**A target electron affinity among films with (110) faces**

Among 13 films with (110) faces, we seek one with an electron affinity of 2.94 eV, allowing a deviation of 0.10 eV. Each candidate is calculated separately with HSE06@PBE, using GPAW. The calculations start from crystal structures that had previously been relaxed with r2SCAN. The following table lists the candidates together with their band gap, which earlier calculations had already provided.

```
candidate,crystal structure,film,band gap (eV)
Nb2O5(110),C2/m,3.7 Å,4.54
Li4HN(110),I4_1/a,6.8 Å,2.73
BSbO4(110),I4_1/amd,4.4 Å,3.24
Rb2ICl(110),P4/mmm,5.8 Å,4.64
ZrSeS(110),Imma,10.7 Å,1.58
LiMgAs(110),half-Heusler,11.0 Å,2.06
Cs2SnCl6(110),Fm-3m,7.3 Å,4.33
MgSnAs2(110),I-42d,10.8 Å,1.40
ZnSe(110),zinc blende,8.0 Å,2.87
K2NaAlF6(110),Fm-3m,5.7 Å,7.42
CdS(110),zinc blende,8.2 Å,2.54
NaNO2(110),Imm2,9.1 Å,4.47
BaWO4(110),I4_1/amd,5.7 Å,6.19
```

Among films with (110) faces, earlier results indicate that a larger band gap mostly goes with a smaller electron affinity, so the search was steered by the band gap of each candidate.

For BaWO4(110), the first crystal tried, the result is 2.02 eV. That result is too low, so the next candidate is a crystal with a smaller band gap: Rb2ICl(110), whose band gap is 4.64 eV. It gives 1.42 eV. With Rb2ICl(110), the result moved the wrong way despite the rule of thumb, so other factors besides the band gap play a part. The search is continued. Since the value lies below the target, the search moves to a smaller band gap and takes Li4HN(110) (2.73 eV), which yields 1.39 eV. The result for Li4HN(110) moved away from the target, against the rule of thumb, which shows that the band gap is not all that matters. The search continues from here. To bring the value up, the search turns to MgSnAs2(110), which has a smaller band gap of 1.40 eV. Its result is 4.13 eV. Drawing a straight line through the two most recent results places the target near a band gap of 1.98 eV. The nearest remaining candidate is LiMgAs(110) (2.06 eV), which yields 2.90 eV. This crystal is the one that was looked for, and the search stopped here.